## Finding the biaxial strain in its plane at which VClO (single layer) has the ionisation energy we want

Take VClO (single layer). We change its biaxial strain in its plane until the ionisation energy is 5.83 eV, within 0.01 eV. The calculations are r2SCAN+rVV10, done in VASP. The geometries were fixed in advance. They had been relaxed with r2SCAN. Nothing between the listed points is computed. The available settings are -2, -1, 0, +1 and +2 %.

Start with +2 %. The value comes out at 5.89 eV. With the extreme setting yielding an excessive value in the first run, the remaining candidates all lie on a single side. The subsequent calculation at 0 % returns 5.78 eV.

From a straight line through the last two runs, the target sits at roughly +0.9 %. Running at +1 %, the closest option, gives 5.83 eV. This meets the target 5.83 eV within the tolerance. No more runs are needed.

Here are all the runs from above, in the order they were made.

\begin{tabular}{lr}
\hline
strain (\%) & ionisation energy (eV) \\
\hline
2 & 5.89 \\
0 & 5.78 \\
1 & 5.83 \\
\hline
\end{tabular}